The task is to find which of 14 point defects in crystals that contain carbon has a substitution energy of 2.01 eV, to within 0.20 eV. The substitution energy is calculated for one candidate at a time with LDA in VASP 6.6.1.

Earlier calculations give the following values of change in volume per atom for the candidates.

| candidate | crystal structure | defect | change in volume (%) |
|---|---|---|---|
| HfTa2C3 | Immm | Si-doped, −1.5% biaxial strain in the (001) plane, cell of 30 atoms | 1.733 |
| Si5SnC6 | P3m1 | N-doped, cell of 48 atoms | −0.339 |
| TaVC2 | R-3m | Ti-doped, cell of 28 atoms | −0.885 |
| TaNb2CN2 | C2 | P-doped, +2.4% biaxial strain in the (100) plane, cell of 24 atoms | 1.982 |
| Ta3AlC2 | P6_3/mmc | Si-doped, cell of 48 atoms | −0.453 |
| TaNbC2 | R-3m | Cr-doped, cell of 28 atoms | −1.434 |
| TiTa3C3 | R3m | Nb-doped, cell of 28 atoms | 0.027 |
| TiSi3C4 | P3m1 | N-doped, cell of 32 atoms | −0.514 |
| ZrHfCN | P3m1 | Se-doped, cell of 36 atoms | 3.483 |
| HfTi2CN2 | P-3m1 | Mo-doped, cell of 24 atoms | 0.290 |
| Ti4AlInC2 | P-6m2 | Zn-doped, cell of 32 atoms | −0.105 |
| FeCoC2O6 | R-3 | Cr-doped, cell of 40 atoms | −0.155 |
| Zr3Si5C8 | P-4 | Sb-doped, cell of 32 atoms | 2.430 |
| Zr2NbC2N | P-3m1 | W-doped, cell of 24 atoms | −0.898 |

The selection draws on earlier results for point defects in crystals that contain carbon, in which a larger change in volume per atom has mostly been accompanied by a higher substitution energy.

First candidate: Si-doped Ta3AlC2, giving a substitution energy of 0.23 eV. This is below the target, so a crystal with a larger change in volume per atom was chosen next: Mo-doped HfTi2CN2, whose change in volume per atom is 0.290 %. It gives 2.18 eV. This crystal meets the requirement, and no further candidates need checking.